Which biaxial strain in the (110) plane gives Sn (diamond) the volume per atom we want

What biaxial strain in the (110) plane puts the volume per atom of Sn (diamond) at 38.0 Å³? Within 0.1 Å³ is good enough. We try settings one by one with PW91 in VASP. The choices are 0, +0.75, +1.5 and +2.25 %. Those are the only settings we can run.

We start at 0 %. That gives 36.8 Å³. Right now we are too low. Here is the physics: stretching a crystal usually gives it more volume. That points to +0.75 %. The result is 37.2 Å³. Draw a straight line through the last two runs. It hits the target at about +2.25 %. The nearest setting we can use is +2.25 %. There we get 38.0 Å³. That is close enough to 38.0 Å³. The search is done after three runs.